Among 17 antimony-doped crystals, which one has a maximum gap near the Fermi level of 1.6 eV, within 0.1 eV? We calculate the maximum gap near the Fermi level one candidate at a time with r2SCAN in VASP 6.6.1.

To start with, this is the change in volume per atom of each candidate from earlier calculations:

```
candidate	crystal structure	defect	change in volume (%)
SiGe	Pmma	Sb-doped, cell of 32 atoms	1.6
Sr3Sn2O7	Cmcm	Sb-doped, cell of 24 atoms	1.7
Cs2MgZnF6	Fm-3m	Sb-doped, cell of 40 atoms	5.2
TiSn3S8	R-3m	Sb-doped, cell of 24 atoms	0.3
Cd3TeS2	Cmc2_1	Sb-doped, cell of 36 atoms	0.1
Pb6Te2Se3S	P3m1	Sb-doped, cell of 36 atoms	-0.3
Mg2SeS	P-4m2	Sb-doped, cell of 32 atoms	1.9
Al5As2P3	R3m	Sb-doped, cell of 30 atoms	1.8
In2Si2O7	Fd-3m	Sb-doped, cell of 44 atoms	4.2
La4Se3O4	Amm2	Sb-doped, cell of 33 atoms	1.1
Cs2ZrI6	Fm-3m	Sb-doped, cell of 36 atoms	0.3
Zr3SiO8	Cmmm	Sb-doped, cell of 24 atoms	0.3
PbF2	fluorite	Sb-doped, cell of 24 atoms	2.5
SiGe3Sn2N8	Pm	Sb-doped, cell of 28 atoms	-0.9
MgSiN2	I-42d	Sb-doped, cell of 40 atoms	2.8
ZnCu2SiTe4	I-42m	Sb-doped, cell of 32 atoms	-0.3
SiS2	I-42d	Sb-doped, cell of 24 atoms	5.1
```

We lean on earlier results for antimony-doped crystals here, which show that those with a larger change in volume per atom mostly also have a larger maximum gap near the Fermi level. First up is Sb-doped Cd3TeS2, which gives 0.7 eV. We're below the target, so we pick Sb-doped SiGe, whose change in volume per atom of 1.6 % is larger. That gives 0.6 eV. Contrary to the rule of thumb, Sb-doped SiGe ends up further from the target. Clearly more than the change in volume per atom matters, but the search continues. Since that is too low, Sb-doped MgSiN2, with a larger change in volume per atom of 2.8 %, is next. Result: 1.6 eV. That settles it: this crystal is the one we were looking for.